Tuning the volume per atom of MoTeS (Cm) by strain along [001] under uniaxial stress

Calculations with PBE+D3(BJ), performed in GPAW 26.7.0, are used to determine the strain along [001] under uniaxial stress at which MoTeS (Cm) attains a volume per atom of 21.37 Å³, within 0.02 Å³. The setting can take only the values 0, +1.5, +3 and +4.5 %, and no others are available for calculation.

The first run, at +1.5 %, gives 21.11 Å³.

At this stage the result was too low. It is known that stretching a crystal usually gives it more volume. Accordingly, the search moved to +4.5 %, where the calculated value was 21.38 Å³.

The result 21.38 Å³ at +4.5 % meets the target, and the search ends after two runs.